A search is made among 12 crystals of space group P3m1 for a volume per atom of 23.6 Å³, within 0.7 Å³. One candidate at a time is calculated, with PBE in VASP.

For guidance, the already known mean atomic mass of every candidate is tabulated below.

```
candidate,mean atomic mass (u)
In3BiSb2,132.83
MgGe3N,51.24
Nb2PtSe5,96.97
LaAl3N2,41.31
Zn3O,53.03
AlGa5As6,68.76
Ga3SbAs2,80.13
GeSnTe3,114.83
GaB2As3,52.68
Ga3PN2,44.69
InSbSeS2,75.93
Ge2Sb2O,80.96
```

Earlier results for crystals of space group P3m1 show that those with a higher mean atomic mass mostly have a larger volume per atom. This was used to guide the choice.

First candidate: GaB2As3. Result: 17.0 Å³. Since the last value falls short of the target, a candidate with a higher mean atomic mass is chosen. Ga3SbAs2 (80.13 u) gives 25.9 Å³. From a straight line through the two latest results, a mean atomic mass of about 73.04 u is expected to meet the target. InSbSeS2, with 75.93 u, is nearest among the remaining ones. Result: 26.4 Å³. Contrary to the rule of thumb, the value for InSbSeS2 lies further from the target. Evidently more than the mean atomic mass matters. The search proceeds. Since the last value exceeds the target, a candidate with a lower mean atomic mass is chosen. AlGa5As6 (68.76 u) gives 23.7 Å³. This crystal is the one sought, and the search ends.